### Ionisation energy of AlP (wurtzite) as a function of thickness of a film with (11-20) faces

Goal: find the thickness of a film with (11-20) faces at which AlP (wurtzite) has an ionisation energy of 6.27 eV, within 0.02 eV. We use HSE06 calculations in VASP. Structure relaxation was done with PBE prior to the calculations listed here. Values are available at 3.9, 7.8, 11.7 and 15.5 Å. Other settings have no entries.

Run 1 is at 3.9 Å. The result is 6.49 eV. The first result, from an end setting, was too high. Settings on one side are all that is left. We try 7.8 Å next. The result is 6.35 eV.

The direction is right, but the step was too small. A run at 11.7 Å gives 6.26 eV. This is close enough to 6.27 eV. The search is complete.

The following table gives every run in order.

\begin{tabular}{lr}
\hline
thickness (Å) & ionisation energy (eV) \\
\hline
3.9 & 6.49 \\
7.8 & 6.35 \\
11.7 & 6.26 \\
\hline
\end{tabular}